**Finding the pressure that gives AuSbSeS (R3m) its wanted lattice parameter a**

We ask at which pressure the lattice parameter a of AuSbSeS (R3m) reaches 4.056 Å, within 0.010 Å, and answer this with calculations using PBE+D3 in CP2K. Only the settings 0, 1, 2, 3 and 4 GPa enter the calculations, so the answer must come from among them.

We begin at 0 GPa and obtain 4.121 Å. The search now has a value that is too high. Because pressure usually shortens the lattice parameters, it turns to 2 GPa, and this run produces 3.985 Å. A straight line through the last two runs reaches the target at about 1.0 GPa. The nearest available setting is 1 GPa, and it gives 4.050 Å. With this result inside the tolerance, the search concludes.